Candidates are drawn from 9 crystals of three elements, and for each in turn the minimum direct gap is calculated with PBE in GPAW. The aim is a value of 3.1 eV, within 0.1 eV. All structures used here had first been relaxed with LDA.

Each candidate's mean atomic mass, known beforehand, is given in the table below.

| candidate | structure | mean atomic mass (u) |
|---|---|---|
| Zn2SeS | P3m1 | 60.4 |
| Cd2TeSe | P3m1 | 107.8 |
| CsLaO2 | P4mm | 76.0 |
| AlGa2N3 | P3m1 | 34.7 |
| LaYO3 | P-3m1 | 55.2 |
| ZrHfO4 | Pc | 55.6 |
| GaAlN2 | P3m1 | 31.2 |
| MgBe2P2 | P-3m1 | 20.9 |
| ZrHfO4 | P2_1/c | 55.6 |

For crystals of three elements, earlier calculations indicate that the minimum direct gap is mostly smaller where the mean atomic mass is higher. The selection of candidates follows this trend.

Starting with Zn2SeS, one obtains 1.7 eV. The result falls short of the target. The next candidate is therefore GaAlN2, whose mean atomic mass is lower at 31.2 u, and it yields 3.0 eV. The result falls within the tolerance of the target, so this is the crystal being sought.